The question is at which share of Th replaced by Y the lattice parameter a of Th (fcc) reaches 5.0420 Å, within 0.0030 Å. I answer it with r2SCAN calculations in VASP 6.6.1. The protocol allows runs at 0, 25, 50, 75 and 100 % and at no other settings.

I start at 75 %. The result is 5.0796 Å. This is too high. With only one run, I cannot tell which way to go, so I try 100 % next. It gives 5.1004 Å. From a straight line through the last two results, I expect the target near 30 %. At 25 %, the nearest setting I can use, the result is 5.0604 Å.

The last step went the right way, but not far enough. I go on to 0 % and obtain 5.0403 Å. This is within the tolerance, so I stop here. An interpolation between the runs puts exactly 5.0420 Å at roughly 2.1 %.